Adjusting biaxial strain in the (001) plane to reach a target volume per atom in BaSrTi2O6 (Fm-3m)

Calculations at the PBEsol level in VASP 6.6.1 are used here to find at which biaxial strain in the (001) plane the volume per atom of BaSrTi2O6 (Fm-3m) equals 12.28 Å³, within 0.01 Å³. Runs are possible only at the following settings: 0, +0.5, +1 and +1.5 %.

At 0 %, the first result is 12.19 Å³. So far the result is too low. It is known that stretching a crystal usually gives it more volume. Following this, the search moves to +1 % and obtains 12.36 Å³.

From the last two runs, a straight line puts the target at about +0.53 %. Closest to that is +0.5 %, with a result of 12.28 Å³. With this result inside the tolerance, no further runs are needed.